Using PBE+D3(BJ) in GPAW 26.7.0, I looked for the biaxial strain in the (001) plane at which the volume per atom of HfMoS4 (Pm) equals 19.316 Å³ to within 0.060 Å³. The settings available to me were limited to -2, -1, 0, +1 and +2 %.

The first calculation, at +1 %, comes out at 19.060 Å³.

So far the value was too low. It is well established that stretching a crystal usually gives it more volume, so the next setting to try was +2 %, and it gave 19.335 Å³.

Since this is within the tolerance, there was no need for another run.

If I interpolate between my runs, the value should be exactly 19.316 Å³ near +1.93 %.